**Tuning BiTe (P-3m1) to a wanted mean nearest-neighbour distance by varying the biaxial strain in the (0001) plane**

To find the biaxial strain in the (0001) plane that brings the mean nearest-neighbour distance of BiTe (P-3m1) to 3.110 Å (within 0.001 Å), I ran a series of PBE+D3(BJ) calculations with VASP. For this one, runs can be done at 0, +0.8, +1.6 and +2.4 % and nowhere in between.

I started at 0 %, which gives 3.103 Å.

The value so far is too low. Since stretching a crystal usually moves its atoms apart, the next setting to try is +1.6 %, and that gives 3.117 Å.

Fitting a straight line to the last two runs suggests +0.80 %. The closest setting on offer is +0.8 %, and the result is 3.110 Å.

The run at +0.8 % gives 3.110 Å, which meets the target of 3.110 Å. In all, that was three runs.